Finding a target band gap among crystals that contain aluminium

The task was to find a crystal with a band gap of 4.979 eV, within 0.200 eV, among 12 crystals that contain aluminium. Calculations used PBE in ABINIT 10.8.3, one crystal after another. Before these calculations, the structures were relaxed with PBEsol. The mean atomic mass was already known for every candidate. It is listed below.

| candidate | mean atomic mass (u) |
|---|---|
| GaAlAs2 (Cm) | 62 |
| Y3AlO6 (R3) | 39 |
| AlGa2InAs4 (R3m) | 73 |
| ScAl3O6 (R-3) | 22 |
| NbAlO4 (P-42_1m) | 31 |
| Al4Co3 (Cm) | 41 |
| AlGa2Sb3 (P3m1) | 89 |
| ScAlCu2O4 (P2/m) | 33 |
| AlGaCu2O4 (P2/m) | 36 |
| AlIn3P4 (R3m) | 62 |
| Al3InO6 (R3) | 29 |
| InAlN2 (P4/mmm) | 42 |

The choice followed earlier results for crystals that contain aluminium. In these, the band gap was mostly smaller where the mean atomic mass was higher.

We started with Al4Co3. It gave 0.000 eV.

That was too low. So a crystal with a lower mean atomic mass came next: ScAl3O6, with 22 u. It gave 5.085 eV.

That result lay within the tolerance. This was the crystal looked for, found after two runs.